At what pressure does Ti2MoN3 (P-3m1) have a lattice parameter a of 2.983 Å, within 0.002 Å? Calculations with MACE-MPA-0 in MACE answer this. Calculations are available only at the following settings: 0, 5, 10 and 20 GPa.

A first calculation at 0 GPa returns 3.006 Å. Given that pressure usually shortens the lattice parameters, and that the present result is too high, the search continues with 5 GPa. The value there is 2.994 Å.

Drawing a straight line through the two latest results puts the target near 9.6 GPa. At 10 GPa, the nearest setting, the result is 2.983 Å. With that, the result lies within the tolerance, and the search stops after three runs.